Calculations at the MACE-MPA-0 level with MACE were used to find the biaxial strain in the (0001) plane for which the mean nearest-neighbour distance of GaInP2 (R3m) equals 2.47 Å to within 0.01 Å. No runs are possible at settings other than -1.5, 0, +1.5 and +3 %.

The search was started at 0 %, where 2.44 Å was found.

The value obtained so far was too low. Since stretching a crystal usually moves its atoms apart, the search moved to +3 %, which gave 2.47 Å.

This is within the tolerance, and the search was therefore ended.